# MgTe (wurtzite): mean nearest-neighbour distance against pressure

We seek the pressure at which MgTe (wurtzite) has a mean nearest-neighbour distance of 2.719 Å, to within 0.010 Å. The mean nearest-neighbour distance is calculated with PBE using VASP 6.6.1. Consider only 0, 1.5, 3 and 6 GPa, since runs at any other setting are not possible here.

We begin at 3 GPa and obtain 2.747 Å. The value so far is too high. Since pressure usually brings the atoms closer together, the next setting is 6 GPa. It gives 2.695 Å. Result. Between 3 GPa and 6 GPa there is no further setting, and the target 2.719 Å lies between their results. Neither is within the tolerance. The best available choice is 6 GPa, which gives 2.695 Å. Interpolating linearly, the target corresponds to about 4.6 GPa.